For SiGe (P3m1), the aim is a uniaxial stress of 0.9 GPa, within 0.2 GPa. The strain along [1-100] under uniaxial stress is varied, and each setting is calculated with LDA in VASP. Calculations are available only at -1, -0.5, +0.5 and +1 %.

The first setting tried is +1 %. It gives 1.5 GPa. Because more stretching needs more tensile stress, the search can respond to a value that is too high in a definite way. It continues with +0.5 %. That run gives 0.8 GPa. The target of 0.9 GPa is thus met within the tolerance. The search ends after two runs. Interpolation between the calculated points gives about +0.571 % for a value of exactly 0.9 GPa.